Calculations with PBEsol in VASP 6.6.1 are used to answer one question: at which pressure does MnCuB8 (C2/m) reach a lattice parameter c of 7.2698 Å, within 0.0030 Å? The available settings are limited to 0, 1.5, 3 and 6 GPa. Other settings cannot be computed.

The search begins at 6 GPa, and this run gives 7.2435 Å.

Here the result is too low. Since pressure usually shortens the lattice parameters, we can tell where to look rather than guess. The next run uses 3 GPa, and it yields 7.2685 Å.

This meets the target of 7.2698 Å within the tolerance. The search took two runs.